This memo tracks a search on Ti2CN (Pmm2). The biaxial strain in the (100) plane is varied until the mean nearest-neighbour distance is 2.1971 Å within 0.0020 Å. All runs use PET-OMat-S in UPET. We can run at -1.2, 0, +1.2 and +2.4 % and at no other setting.

First run, at +1.2 %: 2.1885 Å. The value so far is too low. Since stretching a crystal usually moves its atoms apart, the next setting is +2.4 %. It gives 2.1984 Å.

That meets the target of 2.1971 Å within the tolerance. No further runs are needed. Interpolated estimate for exactly 2.1971 Å: about +2.24 %.